To find which of 11 crystals of four elements reaches a minimum direct gap of 0.294 eV within 0.050 eV, the candidates are calculated one after another with CP2K 2026.2 at the PBE+D3(BJ) level.

The table below lists the formation energy of each candidate, taken from earlier calculations.

| candidate | structure | formation energy (eV/atom) |
|---|---|---|
| AgAuIBr | P3m1 | -0.2020 |
| Cs2Pb2I3Cl3 | P-4m2 | -1.4406 |
| K2SnPbO3 | C2 | -1.3676 |
| SiGeSn2O8 | Cmm2 | -1.7692 |
| ZnCd2SeS2 | P3m1 | -0.6759 |
| K4SrSe2F2 | P4/mmm | -1.6878 |
| CaZnAsI | Pmm2 | -0.7325 |
| Cd5TeSe2S2 | I-4m2 | -0.6064 |
| MgAg2GeS4 | I-4 | -0.5993 |
| Li2MgGeO4 | C2/m | -2.1684 |
| SrSn2PbO6 | Pmm2 | -1.7761 |

Earlier results for crystals of four elements point to a common trend: where the formation energy is higher, the minimum direct gap is mostly smaller. This relation guided the choice of candidates.

The first calculation, for ZnCd2SeS2, returns 0.676 eV. Because the last value is too high, AgAuIBr is chosen next for its higher formation energy of -0.2020 eV/atom, yielding 0.289 eV. This value matches the target of 0.294 eV within the tolerance, so this crystal is the one sought.